# Searching crystals that contain oxygen for a given minimum direct gap

Which of these 9 crystals that contain oxygen has a minimum direct gap of 3.878 eV? We accept anything within 0.100 eV and check candidates one by one with HSE03 calculations in VASP 6.6.1. The crystal structures were relaxed beforehand with PBE, and these calculations start from those structures.

We don't have to calculate the mean atomic mass. It is already known for all candidates:

| candidate | mean atomic mass (u) |
|---|---|
| HfSiO4 (Cmmm) | 45.10 |
| Zr2HfSnO8 (P-4m2) | 50.64 |
| MgO (rock salt) | 20.15 |
| LiTa2CuO6 (R3) | 52.84 |
| La3Si2N3O4 (Immm) | 48.24 |
| Y2ScAlO6 (R3) | 34.57 |
| LuScAl2O6 (P-3m1) | 36.99 |
| KLiTa2O6 (R3) | 50.39 |
| ScAlO3 (Pnma) | 23.99 |

For crystals that contain oxygen, earlier results suggest that a higher mean atomic mass mostly goes with a smaller minimum direct gap. That tells us which candidate to try.

1. We begin with MgO. The calculation gives 5.887 eV.
2. The result exceeds the target, so a higher mean atomic mass is needed. LuScAl2O6 has 36.99 u and gives 5.646 eV.
3. Too high. KLiTa2O6, whose mean atomic mass is 50.39 u, is higher in mean atomic mass and gives 3.810 eV.

That matches the target of 3.878 eV, and we can stop after three runs.